### Finding the biaxial strain in the (0001) plane that gives AlGaO3 (R3c) the wanted minimum direct gap

We want to find the biaxial strain in the (0001) plane at which AlGaO3 (R3c) has a minimum direct gap of 4.066 eV, give or take 0.020 eV. To find it, we run PBEsol in VASP. We can only run the calculation at a fixed set of settings, namely -1.5, -0.75, 0, +0.75 and +1.5 %.

So first we try 0 %. That gives 3.973 eV. We're below the target, and from one run we can't see which way to go. The next run, at -1.5 %, gives 4.152 eV. Using a straight line through the two latest runs, we'd expect the target at about -0.78 %. We run the nearest setting, -0.75 %, and get 4.065 eV. Since this is within the tolerance of the target value, there is no need for another run.